This record covers a search among 12 films with (010) faces that contain phosphorus for an ionisation energy of 5.803 eV within 0.040 eV. The ionisation energy of each candidate was calculated individually, using HSE06 in VASP 6.6.1. Before these calculations, all structures were relaxed with PBE. Previously calculated band gaps of the candidates are listed below.

\begin{tabular}{lrrr}
\hline
candidate & crystal structure & film & band gap (eV) \\
\hline
Al4InAs2P3(010) & Cm & 8.0 Å & 2.05 \\
MgSiP2(010) & Pna2\_1 & 4.0 Å & 2.39 \\
Al3SbAsP(010) & Imm2 & 8.2 Å & 1.41 \\
Al4SbAsP2(010) & Cm & 8.1 Å & 1.79 \\
P2Te3(010) & Pnma & 5.8 Å & 0.61 \\
Ga3As2P(010) & Imm2 & 6.0 Å & 1.14 \\
Al2GaAs2P(010) & Imm2 & 12.0 Å & 1.78 \\
AlIn2AsP2(010) & Imm2 & 12.4 Å & 1.93 \\
Ga3SbP2(010) & Imm2 & 12.2 Å & 1.14 \\
In3AsP2(010) & Imm2 & 6.4 Å & 1.13 \\
In3SbP2(010) & Imm2 & 13.1 Å & 1.01 \\
Al5SbAs3P(010) & Imm2 & 6.1 Å & 0.43 \\
\hline
\end{tabular}

For films with (010) faces that contain phosphorus, earlier results indicated that the ionisation energy was mostly higher where the band gap was larger. The search made use of this. The first candidate was MgSiP2(010), with an ionisation energy of 6.414 eV. Since the value exceeded the target, Al3SbAsP(010) was chosen for its smaller band gap of 1.41 eV. The result was 5.409 eV. Drawing a straight line through the last two points gave a band gap of about 1.79 eV. Al4SbAsP2(010), with 1.79 eV, was nearest among those left and yielded 5.796 eV. This crystal satisfied the criterion, and the search was closed.